Which strain along [001] under uniaxial stress brings the volume per atom of Mg2AsP7 (P1) to 19.69 Å³, within 0.02 Å³? PET-OMAD-S calculations in UPET give the answer. We can run at -3, -2, -1 and 0 % only.

At −2 %, the first run gives 19.53 Å³.
Stretching a crystal usually gives it more volume. With the current value too low, the next setting is −1 %, which yields 19.63 Å³.
The linear estimate from the last two runs is about −0.4 %, so the next run is at 0 %, the nearest setting: 19.72 Å³.
The search ends without a match. Of −1 % and 0 %, whose results enclose the target 19.69 Å³, 0 % is closer with 19.72 Å³, but still outside tolerance. A linear estimate places the target at about −0.3 %.

All runs described above, in the order they were made:

```
strain (%),volume per atom (Å³)
-2,19.53
-1,19.63
0,19.72
```